The share of Se replaced by Te at which the mean nearest-neighbour distance of Sb4Se3S3 (P2_1/m) comes to 2.6118 Å, within 0.0040 Å, is sought. Calculations were performed with PBE+D3(BJ) in VASP. No settings other than 0, 16.7, 66.7, 83.3 and 100 % were considered in the calculations.

At 100 %, the first run yields 2.6917 Å. A value that was too high was obtained in the first run, which used one of the two extreme settings. The remaining candidates all lay on one side, and 66.7 % was taken next. The result was 2.6561 Å. A linear estimate through the last two results gives about 25 %. The closest available setting, 16.7 %, is used next and yields 2.6223 Å. The target is estimated at about 1 % by a straight line through the two latest runs. The nearest setting that can be used is 0 %, and it gives 2.6036 Å. Although 2.6118 Å is bracketed by the results for 0 % and 16.7 %, which are neighbouring settings, neither result is close enough to it. No finer setting is available. The best result is 2.6036 Å, for 0 %, and linear interpolation puts the target at about 7 %.